A minimum direct gap of 0.741 eV, within 0.006 eV, is targeted for Sr2TlAsI2 (P-6m2) by varying the biaxial strain in the (0001) plane. All runs were made in VASP 6.6.1 with PBE. Runs can only be performed at the following settings: 0, +0.75, +1.5 and +2.25 %.

A first calculation was made at +0.75 %, giving 0.666 eV. This is too low, and from one run the direction to go is not known, so a second run is made at +1.5 %. It gives 0.704 eV. A linear estimate from the last two runs puts the target at about +2.23 %. The closest setting available, +2.25 %, was used and gives 0.739 eV. This falls within the tolerance, so the search is complete after three runs.